Task: tune the strain along [110] under uniaxial stress until PbTiO3 (P4mm) has a volume per atom of 11.990 Å³, within 0.007 Å³. All runs are LDA in ABINIT 10.8.3. The available settings are limited to 0, +1.5, +3 and +4.5 %, and the answer must be sought among these.

The first run, at +3 %, gives 12.068 Å³. With the value too high and knowing that stretching a crystal usually gives it more volume, we step over to +1.5 %. That run gives 12.018 Å³. From a straight line through the two latest results, the target should be near +0.7 %. At 0 %, the closest option, the result is 11.986 Å³. This falls within the tolerance of the target, and the search ends after three runs.